Using PBEsol0 in VASP, the band gap was calculated for one candidate at a time, to find which of 9 crystals of space group P4/mmm reaches 2.00 eV, within 0.10 eV. The crystal structures were relaxed beforehand with r2SCAN, a different method from the one used for the values here. The candidates are listed below together with their mean atomic mass, which was already available.

<table>
<tr><th>candidate</th><th>mean atomic mass (u)</th></tr>
<tr><td>Sc5InN6</td><td>35</td></tr>
<tr><td>BaTi2PbO6</td><td>54</td></tr>
<tr><td>ScTaPb2O6</td><td>74</td></tr>
<tr><td>Sr3ZrHf2O9</td><td>57</td></tr>
<tr><td>Ca2ScTaO6</td><td>40</td></tr>
<tr><td>Sr3ZrTi2O9</td><td>40</td></tr>
<tr><td>SrTiAl2O6</td><td>29</td></tr>
<tr><td>Cs2SrV4O12</td><td>39</td></tr>
<tr><td>BaTiAl2O6</td><td>34</td></tr>
</table>

For crystals of space group P4/mmm, previous calculations suggest a simple rule: where the mean atomic mass is higher, the band gap is mostly larger. The next candidate is picked accordingly. The first candidate is Cs2SrV4O12, whose band gap comes out at 4.84 eV. That is too high, so a crystal with a lower mean atomic mass comes next: SrTiAl2O6, with a mean atomic mass of 29 u. It gives 1.92 eV. So this is the crystal we were after, and no further candidates need checking.